The task: find the pressure at which RbLuAsI (R3m) has a lattice parameter a of 4.2034 Å, give or take 0.0070 Å. Calculations with PBE+D3(BJ), run in SIESTA 5.4.2, will answer it. For this question, the allowed settings are 0, 1, 2 and 4 GPa. A run at any other setting is not possible.

At 0 GPa, the first run comes out at 4.2753 Å. So far the value is too high. Since pressure usually shortens the lattice parameters, the next setting should lie on the side this points to, so we try 2 GPa. It gives 4.1989 Å.

That is within the tolerance of the target, so the search is finished. An interpolation between the runs suggests that exactly 4.2034 Å lies at about 1.88 GPa.